## Search over biaxial strain in the (100) plane for a target density in HfPtS4 (P2/m)

The task is to find the biaxial strain in the (100) plane at which the density of HfPtS4 (P2/m) reaches 6.66 g/cm³, within 0.02 g/cm³, using rev-vdW-DF2 calculations in VASP 6.6.1. Runs are possible at -2.4, -1.2, 0, +1.2 and +2.4 % only, so the answer has to be one of these settings.

With the setting at 0 %, the first result is 6.84 g/cm³. With the value too high, the choice of the next setting follows from the fact that stretching a crystal usually lowers its density. It is +1.2 %, with a result of 6.75 g/cm³. From a linear estimate through the last two runs, the target lies near +2.4 %, so the next run is at +2.4 %, the closest setting available. It gives 6.67 g/cm³. The run at +2.4 % gives 6.67 g/cm³, which meets the target of 6.66 g/cm³, after three runs in all.